## Locating a wanted density among crystals of space group P4/mmm

We look for the crystal among 13 crystals of space group P4/mmm whose density is 3.7 g/cm³, within 0.3 g/cm³, and calculate the density of one candidate at a time with r2SCAN in VASP. The following table gives the known mean atomic mass of all candidates.

| candidate | mean atomic mass (u) |
|---|---|
| NiAu2Sn | 142.8 |
| ZrGe2SnO6 | 45.1 |
| LaSc2BiO6 | 53.4 |
| TaCu6W | 93.3 |
| BiCl2F | 74.7 |
| Pt2SeS | 125.3 |
| CrSO6 | 22.5 |
| Cu2ClF | 45.4 |
| Sr2NbRuO6 | 46.5 |
| ScInP2 | 55.4 |
| SrCu3O4 | 42.8 |
| Al3Pt | 69.0 |
| BaCaF4 | 42.2 |

Earlier results for crystals of space group P4/mmm show that those with a higher mean atomic mass mostly have a higher density, and this guides the choice of the next candidate. A calculation for LaSc2BiO6, the first candidate, yields 6.7 g/cm³. Too high, so we pick a crystal with a lower mean atomic mass. The choice is CrSO6, at 22.5 u, which gives 3.5 g/cm³. This meets the target of 3.7 g/cm³, so this crystal is the one sought.